To find the biaxial strain in the (0001) plane at which GaInSbP (P3m1) has a volume per atom of 27.15 Å³ (within 0.10 Å³), I ran a series of PET-OMat-S calculations in UPET. It should be said that the calculations are restricted to -2.4, -1.2, 0, +1.2 and +2.4 %.

At 0 %, the calculation gives 28.19 Å³. Because stretching a crystal usually gives it more volume, and the current value is too high, the appropriate next step is -2.4 %. The run there gives 27.13 Å³. This meets the target within the tolerance. The search is complete after two runs. Exactly 27.15 Å³ would be expected at about -2.35 %, by interpolation between the runs.